At which share of O replaced by N does the lattice parameter c of ZrO2 (CdI2 type) reach 4.571 Å, within 0.002 Å? We answer this with r2SCAN+D3(BJ) calculations in VASP. The available settings are 0, 5.56, 8.33 and 16.67 %. Runs at any other setting are not possible.

We start at 16.67 %. The result is 4.528 Å.

The first setting lies at the end of the range. Its value is too low. So the search continues on the one side that is left, with 5.56 %. This gives 4.556 Å.

The last step went the right way, but not far enough. So we go on to 0 %. It gives 4.572 Å.

The result lies within the tolerance of the target value. We stop.

If we interpolate between the runs, we get 4.571 Å exactly at about 0.35 %.